Using VASP with PBEsol, we search for the share of S replaced by Se giving Na2S (antifluorite) a lattice parameter a of 6.5590 Å, within 0.0100 Å. Any run has to use one of 0, 25, 50, 75 and 100 %.

A first run at 0 % returns 6.4907 Å. Because the first run already sat at one end of the range and came out too low, the search can only move to one side. With 25 %, the result is 6.5594 Å. That is close enough to the target of 6.5590 Å, and the search stops here. By interpolation, the setting for exactly 6.5590 Å is about 24.9 %.